The goal is to find, among 11 films with (11-20) faces that contain tin, a crystal with an electron affinity of 3.2 eV. A deviation of 0.1 eV is accepted. The electron affinity of each candidate is computed separately with PBE in VASP. All calculations start from structures that PBEsol had already relaxed.

For each candidate, the band gap is already available from earlier calculations. These values are collected in the following table.

| candidate | crystal structure | film | band gap (eV) |
|---|---|---|---|
| SiGeSn2(11-20) | R3m | 4.3 Å, H-capped | 1.73 |
| Si3GeSn2(11-20) | P3m1 | 8.3 Å, H-capped | 1.22 |
| Ge2SnSe3(11-20) | P3m1 | 8.0 Å | 0.70 |
| Ge2SnTe2Se(11-20) | P3m1 | 8.4 Å | 0.53 |
| GeSnSeS(11-20) | R3m | 8.0 Å | 0.79 |
| Ge2SnS3(11-20) | P3m1 | 3.8 Å | 1.16 |
| Sn5Se4S(11-20) | R-3m | 4.2 Å | 1.20 |
| SnPbTeS(11-20) | R3m | 8.6 Å | 0.86 |
| SrMoSnO6(11-20) | P312 | 10.7 Å | 1.59 |
| Si3Sn(11-20) | R3m | 4.0 Å, H-capped | 2.04 |
| Ge2Sn(11-20) | P3m1 | 8.5 Å, H-capped | 0.75 |

For films with (11-20) faces that contain tin, earlier results link the band gap and the electron affinity. Where the band gap is larger, the electron affinity is mostly smaller. This guides the selection.

1. The search begins with Ge2SnTe2Se(11-20), which gives an electron affinity of 4.0 eV.
2. Too high, so we move to a larger band gap. The candidate is Ge2SnS3(11-20), at 1.16 eV. The calculation yields 3.7 eV.
3. This is too high. A crystal with a larger band gap is next: SrMoSnO6(11-20), with 1.59 eV. It gives 5.3 eV.
4. Against the trend, SrMoSnO6(11-20) gives a result further from the target. The search goes on, with band gap as a guide but not a rule. Since the value exceeds the target, a candidate with a larger band gap is chosen, namely Si3Sn(11-20) (2.04 eV). The calculation yields 3.0 eV.
5. The target is higher than this result. A candidate with a smaller band gap is therefore chosen. SiGeSn2(11-20), at 1.73 eV, gives 3.2 eV.

The tolerance is met by this crystal. The search took five runs in total.